Our goal is a crystal with a volume per atom of 9.74 Å³, within 0.50 Å³, among 14 crystals that contain gallium. With MACE-MPA-0 in MACE 0.3.16, we calculate one candidate at a time until we find one. We can use the mean atomic mass, which is already known for all candidates, and which the table below lists.

```
candidate,mean atomic mass (u)
Sc2AlGa3P3N3 (Cm),38
Al2Ga2As3P (Amm2),56
AlGa2In3N6 (P31m),50
GaInN2 (Pmn2_1),53
Al4GaBN6 (Cm),23
GaNi2 (P6_3/mmc),62
Ga4Fe (Im-3m),67
Ga3InP4 (P-4m2),56
Ga4SnO8 (C2/m),40
AlGa2In3Cu6O12 (P-31m),45
AlGa4N5 (I-4),38
AlGaO3 (I4/mcm),29
Sc3GaCu4O8 (P-3m1),37
GaAuS2 (R-3m),83
```

Among crystals that contain gallium, earlier results show that the volume per atom is mostly larger when the mean atomic mass is higher, which gives us a sensible order in which to test the candidates.

Our first choice is Al2Ga2As3P. Its volume per atom is 22.81 Å³.

The result lies above the target. Following the rule of thumb, we pick a crystal whose mean atomic mass is lower, namely AlGaO3 (29 u), and obtain 9.63 Å³.

This crystal is therefore the one we were looking for, and the search ends here.